The task is to find one of 13 crystals of space group I-4 that contain oxygen whose Young's modulus is 122.5 GPa, within 4.0 GPa. The Young's modulus is obtained from calculations with PBEsol in VASP, made for a single candidate at a time. Previous calculations have already established the formation energy of the candidates, and these values are listed here.

| candidate | formation energy (eV/atom) |
|---|---|
| RbKTc2O8 | -1.808 |
| LiAlGeO4 | -2.327 |
| Ba2WMoO8 | -2.669 |
| Mg4ZrGeO8 | -2.637 |
| SrMo2PbO8 | -2.265 |
| K2BaGeO4 | -2.040 |
| RbK2TaO8 | -1.516 |
| YTaSi2O8 | -3.039 |
| ZrHfTiSiO8 | -3.313 |
| BPO4 | -2.421 |
| GaNO4 | -0.719 |
| AlAsO4 | -2.029 |
| AlNO4 | -1.153 |

Earlier results for crystals of space group I-4 that contain oxygen show that those with a higher formation energy mostly have a lower Young's modulus. This guides the choice among the candidates. The search starts with SrMo2PbO8, and the result is 78.8 GPa. Since the result falls short of the target, we turn to a lower formation energy and take Ba2WMoO8, with -2.669 eV/atom, which gives 66.6 GPa. The result for Ba2WMoO8 has moved away from the target, against the rule of thumb, so the formation energy cannot be all that counts. The search nevertheless goes on. As the last result is too low, we move to ZrHfTiSiO8, whose formation energy is lower at -3.313 eV/atom, and obtain 121.4 GPa. The value lies within the tolerance, so this is the crystal the search was meant to find.